Mean nearest-neighbour distance of ZnHgSeS (R3m) as a function of pressure

Target: a mean nearest-neighbour distance of 2.47 Å for ZnHgSeS (R3m), within 0.01 Å. Variable: pressure. Method: PBE in GPAW 26.7.0. Runs can be made only at 0, 1, 2 and 4 GPa. Settings in between cannot be run.

Start at 0 GPa. Result: 2.49 Å.

Because pressure usually brings the atoms closer together and the current value is too high, the next setting to try is 1 GPa. This yields 2.47 Å. The result is close enough to the target 2.47 Å. No further run is needed.